The task is to find a pressure for GaInTeSe (P2/m). At that pressure, the lattice parameter a should be 7.053 Å, within 0.008 Å. Calculations with PBE in VASP 6.6.1 answer this. The settings at which a calculation may be performed are restricted to 0, 1, 2 and 3 GPa.

A first calculation at 0 GPa gives 7.213 Å. So far the result was too high. It is known that pressure usually shortens the lattice parameters. That pointed to 1 GPa as the next setting. The run gave 7.137 Å.

Draw a straight line through the last two results. It meets the target near 2.1 GPa. The closest setting is 2 GPa, which gives 7.086 Å. A linear estimate from the last two runs points to about 2.6 GPa. The run at 3 GPa is the nearest possible. Its value is 7.048 Å. The value is close enough to the target. No further runs are needed.